## Ti2InN (P6_3/mmc): choosing the strain along [11-20] under uniaxial stress to reach a target volume per atom

This section describes a search: at which strain along [11-20] under uniaxial stress does the volume per atom of Ti2InN (P6_3/mmc) come to 14.229 Å³, within 0.009 Å³? The calculations were done with r2SCAN, using VASP. Keep in mind that calculations can be run only at -2.25, -1.5, -0.75 and 0 %, so the answer has to be one of these settings.

We start at 0 % and obtain 14.351 Å³. The result so far is too high, and stretching a crystal usually gives it more volume. On that basis the search continues with −1.5 %, which returns 14.235 Å³. The result lies within the tolerance, which completes the search after two runs.